This section describes a search for the biaxial strain in the (001) plane that brings the strain normal to the plane of Si3GeC2 (Cm) to 1.241 %, with a tolerance of 0.100 %. All runs use PBEsol in Quantum ESPRESSO 7.5. The available settings are limited to -1.5, -0.75, +0.75 and +1.5 %, and no runs are possible at other values.

The initial setting is +1.5 %, for which the calculation gives -1.107 %. So far the result is too low. It is known that a crystal that is stretched in a plane usually gets thinner across it. The search is therefore moved to +0.75 %, and -0.566 % is obtained. A linear estimate places the target at about -1.76 %. Since -1.5 % is the nearest setting available, the next run is made there, with a result of 1.226 %. The target is thereby met within the tolerance, so no further runs are made.

The table below lists each run described above, in the order of execution.

| strain (%) | normal strain (%) |
|---|---|
| 1.5 | -1.107 |
| 0.75 | -0.566 |
| -1.5 | 1.226 |